To find a minimum optical phonon frequency of 210.66 cm⁻¹ within 6.00 cm⁻¹ among 10 crystals that contain phosphorus, candidates are calculated one at a time with WC in GPAW 26.7.0.

The bulk modulus of each candidate, known from earlier calculations, is listed below.

| candidate | structure | bulk modulus (GPa) |
|---|---|---|
| BP | wurtzite | 170.3 |
| ScPdP | half-Heusler | 130.1 |
| GaBP2 | P-4m2 | 118.4 |
| InB3P4 | P-43m | 125.8 |
| Al4As3P | Amm2 | 76.1 |
| Ga5As4P | I-4 | 74.0 |
| InP | wurtzite | 67.9 |
| Al3AsP2 | I-4m2 | 82.2 |
| GaP | wurtzite | 87.1 |
| AlP | wurtzite | 87.2 |

Previous results for crystals that contain phosphorus link a higher bulk modulus mostly to a higher minimum optical phonon frequency, and the choice is based on this.

The search begins with GaP, with a minimum optical phonon frequency of 72.15 cm⁻¹. Too low. The next candidate has a higher bulk modulus: BP, at 170.3 GPa, gives 210.89 cm⁻¹. The search therefore ends here, with this crystal as the one sought.